# Finding a given effective hole mass among crystals of space group Cm that contain arsenic

Which of 11 crystals of space group Cm that contain arsenic comes to an effective hole mass of 0.10 mₑ, give or take 0.01 mₑ? To find out, PBE calculations in CP2K 2026.2 are run for one candidate at a time. Structural relaxation was done separately, with PBEsol, prior to the calculations reported here.

Earlier calculations have already provided the band gap of every candidate, summarised in the table that follows.

```
candidate    band gap (eV)
Al2Ga4AsP5           1.398
GaIn4AsP4            0.448
Al2In3SbAs4          0.360
Al7As3P4             1.519
AlGa7As5P3           0.942
AlIn5As2P4           0.664
AlGa5As2P4           1.345
Al3GaAsP3            1.498
Al2InAs3             1.096
AlGaInAs3            0.554
Al4SbAs3             0.910
```

Within crystals of space group Cm that contain arsenic, previous results suggest that a larger band gap usually comes with a larger effective hole mass, so the band gap serves as a guide.

1. The crystal Al2In3SbAs4 comes first, and its effective hole mass turns out to be 0.08 mₑ.
2. The value is too low, which points to a larger band gap. The next choice, GaIn4AsP4 at 0.448 eV, yields 0.11 mₑ.

This result lies within the tolerance, and the crystal is the one sought.